Here is the question. At which pressure does the lattice parameter a of In2Au (antifluorite) reach 6.430 Å, within 0.010 Å? We answer it with PET-OMat-S calculations in UPET 0.3.1. There are runs at 0, 2, 4 and 8 GPa. Those are the only settings we can use.

Start with 0 GPa. The value comes out at 6.647 Å. The value came out too high. What we know is that pressure usually shortens the lattice parameters. So 2 GPa is the sensible next step. It gives 6.576 Å. Draw a straight line through the last two runs. It hits the target at about 6.1 GPa. The nearest setting we can use is 8 GPa, and it gives 6.431 Å. This meets the target 6.430 Å within the tolerance. No more runs are needed.